For CdGeAs2 (I-42d), the thickness of a film with (110) faces giving an ionisation energy of 5.297 eV within 0.020 eV is sought by calculation (PBE, VASP). Geometries come from an earlier relaxation with r2SCAN. Only the following settings are open for runs: 4.2, 8.4, 12.6 and 16.8 Å.

Starting at 16.8 Å, the result is 4.934 eV. The starting setting was the end of the available range, and its value was too low. The search can move in one direction only. Next: 12.6 Å, giving 4.975 eV.

The step was in the right direction but fell short. At 8.4 Å the result is 4.977 eV. Not yet far enough. Continuing in the same direction to 4.2 Å gives 5.294 eV. The target was 5.297 eV, and this result is within tolerance. Done.